**A screen of crystals that contain oxygen for a chosen volume per atom**

We search 13 crystals that contain oxygen for a volume per atom of 11.41 Å³, within 0.30 Å³, and calculate the volume per atom for one candidate at a time with PBE+U in VASP 6.6.1. Each candidate comes with a known mean atomic mass, listed in the table below.

```
candidate           mean atomic mass (u)
Mn6FeSbO12 (Cm)                       35
V4MnCoO8 (I-4)                        32
FeSb2O4 (P4_2/mbc)                    52
K2CoTe2O6 (C2/m)                      44
Cs3YV2O8 (P-3m1)                      51
Al6Co2B4O17 (Cm)                      21
La8Fe4O17 (C2)                        55
La4MnAgO8 (Cmmm)                      60
SrMnSi2O6 (C2/c)                      29
BaLaV2O6 (P4/mmm)                     47
LiGa3Co2O8 (Pmna)                     33
DyCo3B4O12 (R32)                      29
ZnCrCd3O6 (Cc)                        50
```

To choose the next candidate, I rely on earlier results for crystals that contain oxygen: those with a higher mean atomic mass mostly have a larger volume per atom.

1. We start with Cs3YV2O8, whose volume per atom comes out at 19.96 Å³.
2. Since the last value is too high, the next candidate is Al6Co2B4O17, with a lower mean atomic mass of 21 u. We obtain 11.37 Å³.

That is close enough to 11.41 Å³, and the search ends with this crystal.